For BiSbS3 (single layer), the biaxial strain in its plane is varied until the film height equals 6.154 Å within 0.020 Å. Each run is a PBE calculation in Quantum ESPRESSO 7.5. The accessible settings are limited to 0, +1.5, +3 and +6 %.

The first run, at 0 %, gives 6.581 Å. The extreme setting used first gave a value above the target, so the search continues on one side only, with +1.5 %. The result is 6.474 Å. A straight line through the last two runs reaches the target at about +6.0 %. The nearest available setting is +6 %, which gives 6.141 Å. This satisfies the tolerance, so no further runs are needed. Total: three runs.